## The mean nearest-neighbour distance of ZrTi4N5 (I4/m) as a function of biaxial strain in the (001) plane: locating a target value

The aim here is to find the biaxial strain in the (001) plane at which the mean nearest-neighbour distance of ZrTi4N5 (I4/m) comes to 2.083 Å, within 0.002 Å. Each step is an r2SCAN calculation run in VASP. Calculations are available only at -1, 0, +1 and +2 %, so the answer has to be one of these settings.

A first calculation at 0 % yields 2.099 Å.

At present the result is too high. We know that stretching a crystal usually moves its atoms apart, and this points towards -1 %. That setting gives 2.083 Å. Since this is within the tolerance of the target value, the search is complete after two runs.